The share of Sb replaced by Bi at which Sb2Te3 (R-3m) reaches a given lattice parameter c

The question here is what share of Sb replaced by Bi brings the lattice parameter c of Sb2Te3 (R-3m) to 10.7099 Å, within 0.0070 Å. Runs with r2SCAN+D3(BJ) in the unnamed code are used to find it. Calculations exist at 0, 25, 50, 75 and 100 %. Settings in between were not run.

Starting at 75 %, the calculation gives 10.7456 Å.

The value is above the target, and a single run does not show the direction to take. A second run at 25 % gives 10.6701 Å.

A straight line through the last two runs reaches the target at about 51 %. The nearest available setting is 50 %, which gives 10.7086 Å.

Since this falls within the tolerance, the search is complete.